## Finding a crystal with a set refractive index among crystals that contain gallium

Candidates: 13 crystals that contain gallium. Target refractive index: 2.416, within 0.050. Method: PBEsol in the unnamed code, one candidate at a time.

Earlier calculations supply the band gap for each candidate. The table below gives them.

| candidate | structure | band gap (eV) |
|---|---|---|
| Li3AlGa2O6 | P-31m | 4.5 |
| AlGaHgSe2 | C2/m | 1.1 |
| Ba2AlGa3O8 | P3 | 3.3 |
| LaLuGa2O6 | R32 | 3.7 |
| YAl2GaN4 | Pm | 2.1 |
| Al5GaAs6 | Pmm2 | 1.3 |
| KMg2GaS4 | I-42m | 2.6 |
| Sc5GaN6 | P-6m2 | 0.9 |
| Ga2CdO4 | spinel | 1.7 |
| Al3GaTe2S4 | Cm | 1.9 |
| Sc2GaIn2N5 | C2/m | 1.4 |
| LiGaMo2O8 | P-1 | 3.4 |
| Ga2CdSe4 | I-4 | 1.4 |

Among crystals that contain gallium, a larger band gap mostly goes with a lower refractive index. Earlier results show this. The choice of candidate follows it.

The first candidate is LiGaMo2O8. Its refractive index comes out at 1.959. The value lies below the target. A candidate with a smaller band gap is needed. YAl2GaN4, at 2.1 eV, gives 2.414. The result matches 2.416. This crystal is the answer.